This search runs through 12 crystals of space group I-42m to find a formation energy of -3.10 eV/atom, allowing 0.10 eV/atom. Calculations with MACE-MPA-0 in MACE are done for one crystal at a time. Earlier calculations provide the following volume per atom for the candidates.

| candidate | volume per atom (Å³) |
|---|---|
| In2CdSe4 | 30.577 |
| Si3Ge4Sn | 23.232 |
| AlCo2AgTe4 | 27.807 |
| ZnBePb2As4 | 25.454 |
| CsYSn2O6 | 14.010 |
| LiHf2SbO6 | 13.114 |
| NaLaZr2O6 | 13.952 |
| Li2CoSnS4 | 21.074 |
| Mg2InCuS4 | 22.561 |
| Ba6AlGaO10 | 17.913 |
| CaRu2PbO6 | 12.347 |
| Zr3SnO8 | 11.827 |

Earlier results for crystals of space group I-42m show that those with a larger volume per atom mostly have a higher formation energy. This guides the choice.

The first candidate is In2CdSe4. Its formation energy comes out as -0.59 eV/atom. To bring the value down, a candidate with a smaller volume per atom is taken: Ba6AlGaO10, at 17.913 Å³. The result is -2.56 eV/atom. A linear estimate places the target at a volume per atom of about 14.442 Å³. Among those not yet calculated, CsYSn2O6 comes closest with 14.010 Å³. It yields -2.04 eV/atom. The rule of thumb fails for CsYSn2O6, whose result moved away from the target. The volume per atom is therefore only a partial guide, and the search continues. A value above the target calls for a smaller volume per atom. The choice is Zr3SnO8, whose volume per atom is 11.827 Å³, and its result is -3.04 eV/atom. The result matches the target of -3.10 eV/atom within the tolerance. This crystal is the one looked for.